Calculations with PBE in SIESTA 5.4.2 are used to find the share of Co replaced by Ni that gives Co4Rh (Immm) a net spin moment per atom of 1.310 μB, with a tolerance of 0.040 μB. Structural relaxation had been carried out beforehand with PBEsol. Runs are available at 0, 25, 50, 75 and 100 % and at no intermediate or further settings.

The first calculation is done at 75 % and gives 0.928 μB.
Because the value is too low and one point does not give the direction, the next run is at 25 %. The result is 1.292 μB.
Since this is close enough to 1.310 μB, the search is complete.